### Finding the pressure that gives Ba2LaSbO6 (C2/m) a chosen lattice parameter b

This section determines the pressure that brings the lattice parameter b of Ba2LaSbO6 (C2/m) to 6.05 Å within 0.01 Å. The calculations use PW91 in SIESTA 5.4.2. Our calculations admit no settings other than 0, 3, 6 and 12 GPa.

We begin at 0 GPa and obtain 6.16 Å.

The value so far is too high. Since pressure usually shortens the lattice parameters, the next run moves to 3 GPa, which gives 6.10 Å.

Drawing a straight line through the last two results, we expect the target at about 5.5 GPa. The nearest setting we can use is 6 GPa, which yields 6.05 Å.

The value falls within the tolerance, which concludes the search.